Task: find the biaxial strain in the (10-10) plane at which the density of YScInN3 (P3m1) reaches 6.42 g/cm³, within 0.01 g/cm³. Calculations use PBEsol in VASP. Calculations are restricted to the settings -1.6, -0.8, 0, +0.8 and +1.6 %.

The initial calculation is made at 0 % and returns 6.35 g/cm³. The result so far is too low, and stretching a crystal usually lowers its density. On that basis the search continues with -0.8 %, which returns 6.42 g/cm³. The search ends here, since the result is close enough to the target. Total: two runs.